For TiNiGe (half-Heusler) we seek the pressure that brings its minimum direct gap to 2.186 eV, allowing a tolerance of 0.008 eV. The calculations are run with G0W0@PBE in VASP. All geometries were taken from earlier relaxations with PBEsol. It should be borne in mind that the computations are limited to 0, 3, 6 and 12 GPa.

The opening run is made at 0 GPa, and it returns 2.028 eV.

With the first run made at a limit of the range and its value too low, settings on only one side are left for consideration. 3 GPa is selected next. The result is 2.074 eV.

A linear estimate from the last two runs puts the target at roughly 10.3 GPa. The nearest setting we can use is 12 GPa, and there the result is 2.182 eV.

That result is close enough to the target of 2.186 eV, and the search ends after three runs.